Calculations with G0W0@LDA in ABINIT 10.8.3 determine the minimum direct gap of 10 crystals of three elements, one at a time, until one comes to 4.6 eV, within 0.1 eV. Structures used here come from an earlier relaxation with PBEsol.

Below, each candidate is listed with its known mean atomic mass.

| candidate | mean atomic mass (u) |
|---|---|
| HfSiO4 (Cmmm) | 45.10 |
| NbGaO4 (Cmmm) | 37.77 |
| MgHgSe2 (P3m1) | 95.71 |
| SrTiO3 (Amm2) | 36.70 |
| Al3SbAs2 (P3m1) | 58.76 |
| RbLiS (P4/nmm) | 41.49 |
| HfTiO4 (Cmmm) | 48.39 |
| NaNbO3 (Amm2) | 32.78 |
| Al2GaSb3 (P3m1) | 81.49 |
| TiGeO3 (P4mm) | 33.70 |

Among crystals of three elements, a higher mean atomic mass has mostly gone with a smaller minimum direct gap in earlier results. The search uses this to pick the next candidate. First, Al2GaSb3 is calculated: 1.0 eV. The result falls short of the target. TiGeO3, whose mean atomic mass is lower at 33.70 u, follows and gives 4.4 eV. Since the value is below the target, NaNbO3 is chosen for its lower mean atomic mass of 32.78 u. Its result is 4.6 eV. The crystal matches the target of 4.6 eV. The search ends after three runs.